Among 8 crystals that contain arsenic, the task is to identify a crystal whose band gap equals 0.71 eV within 0.06 eV. Each candidate in turn is calculated with PBE0 in the unnamed plane-wave code. All structures entering these calculations had previously been relaxed with PBE.

The known values of the mean atomic mass for the candidates are collected in the following table.

| candidate | structure | mean atomic mass (u) |
|---|---|---|
| Ga2AsP | P-4m2 | 61.34 |
| RbZn4As3 | P4/mmm | 71.47 |
| Ta2NbAsO10 | Amm2 | 49.27 |
| In2SbAs | I-42m | 106.58 |
| Ga2InAs2P | P3m1 | 72.51 |
| Ga3SbAs2 | I-4m2 | 80.13 |
| Al2Ga3SbAs4 | Imm2 | 68.46 |
| Ga6SbAs2P3 | C2 | 65.24 |

Earlier results for crystals that contain arsenic indicate that a higher mean atomic mass mostly goes together with a smaller band gap. The choice of candidates was based on this.

The first calculation is made for Al2Ga3SbAs4 and gives 1.79 eV.

The value exceeds the target, and the search therefore moves to a higher mean atomic mass. For Ga3SbAs2, with a mean atomic mass of 80.13 u, the result is 1.19 eV.

This is too high, so a crystal with a higher mean atomic mass is tried next: In2SbAs, whose mean atomic mass is 106.58 u. It gives 0.00 eV.

The search therefore ends here. Following the guiding rule and the values computed so far, a mean atomic mass between 80.13 u and 106.58 u would be expected for the crystal sought, although no untried candidate falls between these two values. The nearest result, against a target of 0.71 eV, was 1.19 eV for Ga3SbAs2.